# The volume per atom of crystals of space group P-3m1 and the search for a target value

Task: find which of 8 crystals of space group P-3m1 has a volume per atom of 13.57 Å³ within 0.10 Å³, calculating the volume per atom with BLYP in SIESTA for one candidate at a time. The table gives the known mean atomic mass for every candidate.

```
candidate   mean atomic mass (u)
MgNb2Pb3O9                    65
W2MoO9                        51
GaInCu2O4                     47
Ba3MgNb2O9                    51
Sc2AlN3                       26
Mg2ZnO3                       27
Sc2InN3                       41
AlInCu2O4                     42
```

Among crystals of space group P-3m1, a higher mean atomic mass has mostly gone with a larger volume per atom in earlier results, and the choice follows this.

For Ba3MgNb2O9, tried first, the volume per atom comes out at 14.59 Å³.

The result is too high. AlInCu2O4, with the lower mean atomic mass of 42 u, follows and gives 12.83 Å³.

By a straight line through the last two results, the target lies at a mean atomic mass of about 46 u, so GaInCu2O4 (47 u) is next: 13.53 Å³.

This crystal is therefore the answer, found after three runs.